Using the unnamed code with PBEsol, I searched for the pressure at which the density of Ga2Se3 (Cc) comes to 5.13 g/cm³, within 0.02 g/cm³. The runs are limited to the following settings: -1, 0, 0.3, 0.7, 1.5, 3, 5, 7.5 and 10 GPa.

Starting point 1.5 GPa, result 5.35 g/cm³. The value so far is too high. Since pressure raises the density, the next run goes to 0.7 GPa, which gives 5.24 g/cm³. A linear estimate gives about −0.10 GPa. The closest available setting is 0 GPa, with 5.14 g/cm³. That meets the target of 5.13 g/cm³ within the tolerance. The search is finished.